# Memo: surface energy requirement and candidate selection among films with (100) faces that contain phosphorus

Question: which of 14 films with (100) faces that contain phosphorus has a surface energy of 0.633 J/m², within 0.050 J/m²? The surface energy is calculated for one candidate at a time with PBE in VASP 6.6.1. Below are the candidates with their mean nearest-neighbour distance, obtained in earlier calculations.

| candidate | crystal structure | film | mean nearest-neighbour distance (Å) |
|---|---|---|---|
| ZrCoP2(100) | P4/nmm | 5.4 Å | 2.3731 |
| Ga6AsP5(100) | C2 | 17.6 Å | 2.3788 |
| Al3AsP2(100) | Imm2 | 11.8 Å | 2.3761 |
| Ga3SbAsP(100) | Imm2 | 6.2 Å | 2.4738 |
| Al2InP3(100) | Imm2 | 8.0 Å | 2.3846 |
| Co2ReWP2(100) | Pmn2_1 | 5.7 Å | 2.2625 |
| In3SbAsP(100) | Imm2 | 8.9 Å | 2.6508 |
| GaIn2AsP2(100) | Imm2 | 6.2 Å | 2.4612 |
| WP2(100) | C2/m | 14.9 Å | 2.4157 |
| GaInAsP(100) | Pmn2_1 | 8.3 Å | 2.4418 |
| GaAlP2(100) | P-4m2 | 13.6 Å | 2.3635 |
| Al2GaAs2P(100) | I-4m2 | 8.0 Å | 2.4114 |
| PdP2(100) | C2/c | 5.9 Å | 2.2377 |
| Ga2SbAsP2(100) | Imm2 | 3.9 Å | 2.3896 |

Within films with (100) faces that contain phosphorus, the mean nearest-neighbour distance and the surface energy have tended to move in opposite directions: those with a larger mean nearest-neighbour distance mostly have a lower surface energy. This informs the choice.

The first candidate is Al2GaAs2P(100), and its surface energy comes out as 0.704 J/m².

The value is above target. A larger mean nearest-neighbour distance should help, so WP2(100) (mean nearest-neighbour distance 2.4157 Å) was run next and gives 1.512 J/m².

The result for WP2(100) moved away from the target, against the rule of thumb, so mean nearest-neighbour distance is not all that counts. The search continues. With the result too high, the search moves to In3SbAsP(100), whose mean nearest-neighbour distance is 2.6508 Å, a larger value. It yields 0.413 J/m².

The value is below target. A smaller mean nearest-neighbour distance should help, so Ga3SbAsP(100) (mean nearest-neighbour distance 2.4738 Å) was run next and gives 0.566 J/m².

Too low. Moving to a smaller mean nearest-neighbour distance, the next candidate is GaIn2AsP2(100) (2.4612 Å), which gives 0.605 J/m².

The crystal meets the requirement, so no further candidates are checked. Total: five runs.